This search looks for the pressure at which the band gap of ScGaO3 (R32) equals 4.22 eV within 0.02 eV. Each run is a PBEsol+D3(BJ) calculation in the unnamed code. In this workflow I am limited to the settings 0, 4, 8 and 16 GPa.

At 0 GPa, the first calculation yields 3.99 eV. Because the first run, at the end of the range, gave a value that was too low, I could only move in one direction. I chose 4 GPa and obtained 4.12 eV. A straight line through the last two runs reaches the target at about 7.1 GPa. The nearest available setting is 8 GPa, which gives 4.21 eV. With that, the target is met and no further runs are needed.